Matching a wanted band gap across crystals of three elements

Which of 12 crystals of three elements has a band gap of 3.840 eV within 0.200 eV? Band gap is calculated one candidate at a time with rSCAN in GPAW. Geometries come from a relaxation with PBE.

Mean atomic mass, already known, for each candidate:

| candidate | mean atomic mass (u) |
|---|---|
| AlIn3O6 (R3) | 46.7 |
| CaCdF4 (R-3m) | 38.1 |
| InAuO (P4/mmm) | 109.3 |
| Ca3PbF8 (Pm-3m) | 40.0 |
| Al2GaN3 (P3m1) | 27.6 |
| Zn2CdS3 (Cmc2_1) | 56.6 |
| TiTaSi4 (P2_1/m) | 56.9 |
| Hf3TiO8 (P-43m) | 59.3 |
| LaAlO3 (cubic perovskite) | 42.8 |
| ZrTiO4 (P-4m2) | 33.8 |
| HfSiC2 (P3m1) | 57.6 |
| ZnHgS2 (P3m1) | 82.5 |

In earlier results for crystals of three elements, mean atomic masses and band gaps mostly move in opposite directions: a higher mean atomic mass usually means a smaller band gap. This guides the choice. For Ca3PbF8, the first candidate, band gap is 5.434 eV. Above the target, so a higher mean atomic mass is tried next. Hf3TiO8, at 59.3 u, gives 3.791 eV. Match found after two runs: this crystal meets 3.840 eV within tolerance.